## Finding the biaxial strain in its plane at which VSnS4 (single layer) reaches a target mean nearest-neighbour distance

We sought the biaxial strain in its plane at which the mean nearest-neighbour distance of VSnS4 (single layer) reaches 2.3952 Å, within 0.0007 Å, using PBEsol calculations in VASP. Runs can be carried out only at -0.75, 0, +0.75 and +1.5 %, with no intermediate settings.

Starting at +0.75 %, we obtain 2.3997 Å. It is known that stretching a crystal usually moves its atoms apart. As the value reached so far is too high, the search moves to the side this points to, where -0.75 % gives 2.3907 Å. From a straight line through the last two points, the target should lie at roughly 0.00 %. The run at 0 %, the nearest setting available, yields 2.3953 Å. Since this is within the tolerance, the search is complete after three runs.